The minimum direct gap of crystals that contain aluminium: a screening

This search goes through 13 crystals that contain aluminium to find a minimum direct gap of 0.86 eV, within 0.10 eV. We calculate the minimum direct gap with PBE+D2 in Quantum ESPRESSO for one crystal at a time. Earlier calculations provide the following values of the mean nearest-neighbour distance for the candidates.

| candidate | mean nearest-neighbour distance (Å) |
|---|---|
| InAlN2 (R3m) | 1.96 |
| Al4TeSe2S (P3m1) | 2.47 |
| YAlN2 (P4/mmm) | 2.29 |
| ScAl2InN4 (I-4m2) | 2.04 |
| ScAlN2 (P4/mmm) | 2.16 |
| Al3SbAs2 (P3m1) | 2.48 |
| AlAs (wurtzite) | 2.44 |
| AlN (wurtzite) | 1.90 |
| AlN (rock salt) | 2.02 |
| Al4As3P (P-43m) | 2.40 |
| Al3As2P (P3m1) | 2.40 |
| AlCuO2 (P6_3/mmc) | 1.88 |
| Al2SbAs (R3m) | 2.50 |

Among crystals that contain aluminium, a larger mean nearest-neighbour distance mostly goes with a smaller minimum direct gap, as earlier results show. The search uses this to choose its candidates.

We begin with AlN (rock salt) and obtain 5.63 eV.

This is too high, so the next candidate has a larger mean nearest-neighbour distance: Al2SbAs, with 2.50 Å. It gives 0.53 eV.

A linear estimate from the last two results points to a mean nearest-neighbour distance near 2.47 Å. The closest remaining candidate is Al4TeSe2S (2.47 Å), which yields 1.33 eV.

Too high, so we pick a crystal with a larger mean nearest-neighbour distance, namely Al3SbAs2 at 2.48 Å. It yields 0.80 eV.

With this result, the search has found the crystal it needs.